Which of the crystals of three elements has the wanted Debye temperature

The task is to find, among 12 crystals of three elements, a crystal with a Debye temperature of 204 K, give or take 20 K. We compute the candidates one by one with PET-OMat-S in UPET.

Earlier calculations give the mean nearest-neighbour distance of each candidate. They are listed below.

```
candidate     structure  mean nearest-neighbour distance (Å)
Al2AsP             P3m1                               2.4129
Cu2SnBi           P-6m2                               2.6430
CeCoRu             Imma                               2.6748
NiPt3W               Cm                               2.6766
Nb3WO8             Cmmm                               2.0499
Mn6GePb          P4/mmm                               2.5746
Zr2WSi2          P4/mbm                               2.5697
CoNiRu             P3m1                               2.5164
LaCdIr            P-62m                               2.9376
TaNbN2            P-3m1                               2.2375
HfPtGe     half-Heusler                               2.6732
NbV3C4             Cmmm                               2.1031
```

For crystals of three elements, those with a larger mean nearest-neighbour distance mostly have a lower Debye temperature. We use this to choose the next candidate. The first candidate is Nb3WO8. Its Debye temperature comes out as 536 K. This is too high, so we pick a crystal with a larger mean nearest-neighbour distance: CoNiRu, at 2.5164 Å. It gives 481 K. Since the result is too high, the next candidate has a larger mean nearest-neighbour distance: LaCdIr, at 2.9376 Å, giving 195 K. That is the crystal we were after. The search ends.